Effect of share of Al replaced by Ga on the volume per atom of Al4SbAs3 (P-43m)

The question is at which share of Al replaced by Ga the volume per atom of Al4SbAs3 (P-43m) reaches 25.23 Å³, within 0.01 Å³. We answer it with PBE calculations in VASP 6.6.1. Only the settings 0, 25, 50 and 75 % can be used here, so any value in between has to be judged from these runs.

Run 1 is at 25 % and yields 25.18 Å³.

Too low. One run is not enough to know which way to go, so the next run is at 75 %. It gives 25.23 Å³.

This falls inside the tolerance, so no further runs are needed. In total the search took two runs.